### On the choice of pressure that gives Ir (fcc) a desired Fermi velocity

We ask what pressure brings the Fermi velocity of Ir (fcc) to 7.829 ×10⁵ m/s, allowing a deviation of 0.010 ×10⁵ m/s. The answer is sought through calculations with optB88-vdW in CP2K 2026.2. Only the settings 0, 2.5, 5 and 7.5 GPa are open to calculation, which means that the value in question has to be located within this fixed set.

The first run, at 0 GPa, gives 7.639 ×10⁵ m/s. The search began at an end of the available settings, where the result proved too low. With every remaining option on the opposite side, the natural next step was 5 GPa, and it produced 7.791 ×10⁵ m/s. The change was in the right direction but fell short, and a run at 7.5 GPa, further along, gives 7.865 ×10⁵ m/s. Although the results for 5 GPa and 7.5 GPa, which are neighbours among the available settings, bracket 7.829 ×10⁵ m/s, neither falls within the tolerance, and the search closes without success. The closer result belongs to 7.5 GPa, at 7.865 ×10⁵ m/s, and a linear interpolation places the target at roughly 6.3 GPa.